The task: find the biaxial strain in the (001) plane at which ZrTi3Si2Ge2 (Pm) has a volume per atom of 16.12 Å³, within 0.01 Å³. We use r2SCAN in VASP for each run. Keep the available settings in mind. They are -1.5, -1, -0.5 and 0 %, and nothing in between.

Our first setting is −1 %. It gives 15.95 Å³.

The last value was too low. Since stretching a crystal usually gives it more volume, the right move is toward 0 %. The result there is 16.12 Å³. The search ends here, after two runs, since this result meets the target within the tolerance.